To answer at which thickness of a film with (010) faces the density of states near the Fermi level of WMo (Cmmm) reaches 1.052 states/eV per atom within 0.010 states/eV per atom, runs with PBE in VASP 6.6.1 are carried out. Only the settings 4.5, 6.8, 9 and 11.3 Å were available for the runs.

With 11.3 Å as the first setting, the result is 0.763 states/eV per atom. Because the opening run already used the outermost setting and came out too low, the search could move in one direction only. The next run used 6.8 Å, with the result 0.901 states/eV per atom. The last step went the right way but not far enough, so the next run is at 4.5 Å, further on. It gives 1.045 states/eV per atom. With this value inside the tolerance, the search is complete after three runs.